For Mn2In8CuAu (P422), I searched for the strain along [110] under uniaxial stress that gives a density of 8.56 g/cm³ within 0.01 g/cm³, using calculations with PET-OMat-S in UPET. The settings available to me were -2, -1, 0, +1 and +2 %, and no others.

My first run, at +2 %, gave 8.52 g/cm³. The value so far was too low. Since stretching a crystal usually lowers its density, I moved to +1 %, which gave 8.56 g/cm³. Because this result is within the tolerance of the target, I did not need any further runs.